At which pressure does the density of GaAs (zinc blende) reach 5.60 g/cm³, within 0.03 g/cm³? To answer this I ran calculations with Tersoff in LAMMPS. Runs are possible only at the following settings: 0, 2, 4, 6 and 8 GPa.

At 0 GPa, the first calculation gave 5.32 g/cm³. It is known that pressure raises the density. As the value was too low, the next run used 2 GPa, and the result was 5.46 g/cm³. The last two runs, joined by a straight line, suggest about 4.0 GPa. At 4 GPa, the nearest setting available, the result was 5.58 g/cm³. With this result the target is met within the tolerance, after three runs.

Below is a table of all the runs mentioned, kept in their original order.

| pressure (GPa) | density (g/cm³) |
|---|---|
| 0 | 5.32 |
| 2 | 5.46 |
| 4 | 5.58 |